## Finding a crystal of the right Debye temperature among crystals that contain yttrium

Among 12 crystals that contain yttrium, we look for one whose Debye temperature is 539.6 K, allowing 20.0 K. Each candidate's Debye temperature is calculated in turn using MACE-MPA-0 in MACE.

Earlier calculations provide the volume per atom for each of the candidates, which we collect in the table below.

| candidate | structure | volume per atom (Å³) |
|---|---|---|
| Y2Sc2O | P4/mmm | 21.9 |
| LaYTi2O6 | P4/mmm | 12.1 |
| Y3MgO | Pm-3m | 22.8 |
| LaYAl2O6 | P4/mmm | 10.7 |
| YPbPTe | P4/mmm | 28.9 |
| Y2ScAlN4 | R3m | 12.4 |
| YMn6Ge4Sn2 | P-6m2 | 16.0 |
| YZn2 | cubic Laves | 19.0 |
| Y2Sc2AlInAs6 | P2/m | 22.4 |
| YGaN2 | P4/mmm | 12.8 |
| YAl3N4 | Cmmm | 10.1 |
| YAsO3 | R3m | 18.0 |

Earlier results for crystals that contain yttrium show that those with a larger volume per atom mostly have a lower Debye temperature, and we use this to guide the choice of the next candidate.

For the first candidate, Y2Sc2O, the calculation gives 389.7 K. That is too low, so the next candidate should have a smaller volume per atom: YAsO3, with 18.0 Å³, which gives 301.1 K. Contrary to the rule of thumb, YAsO3 takes us further from the target. The volume per atom evidently does not decide everything, and we go on from here. Since the result is below the target, we turn to a crystal with a smaller volume per atom, namely LaYAl2O6 (10.7 Å³). It gives 686.8 K. On a straight line through the last two points, the target corresponds to a volume per atom of about 13.5 Å³. We therefore take YGaN2, whose volume per atom of 12.8 Å³ is the closest left, and obtain 537.4 K. This is the crystal we were looking for, so the search ends here after four runs.